We seek the pressure that brings the volume per atom of Ba2TaBiO6 (P4/mmm) to 16.04 Å³, within 0.07 Å³, using CHGNet 0.3.0 calculations in the chgnet package. The admissible settings are 0, 3, 6 and 12 GPa, and no others.

Run 1 (0 GPa): 16.42 Å³. Result so far: too high. Known relation: pressure lowers the volume per atom. Next setting accordingly: 6 GPa. Value: 15.65 Å³.

Estimate (straight line, last two runs): 3.0 GPa. Available setting closest to it: 3 GPa, with 16.03 Å³. This is within the tolerance, and the search ends.